Volume per atom of FeNi3 (Cu3Au type) as a function of biaxial strain in the (111) plane

A series of EAM calculations with LAMMPS 22 Jul 2025 was used to identify the biaxial strain in the (111) plane at which the volume per atom of FeNi3 (Cu3Au type) comes to 10.852 Å³, within 0.040 Å³. Calculations are available only at the following settings: 0, +1.5, +3 and +4.5 %.

The first setting, +4.5 %, gives a value of 11.079 Å³.

Because stretching a crystal usually gives it more volume, a value that is too high indicates on which side the target lies. The next run was therefore made at +3 % and yielded 10.844 Å³.

This lies within the tolerance of the target value, and the search therefore stops here.

The exact target of 10.852 Å³ corresponds, by interpolation between the runs, to about +3.05 %.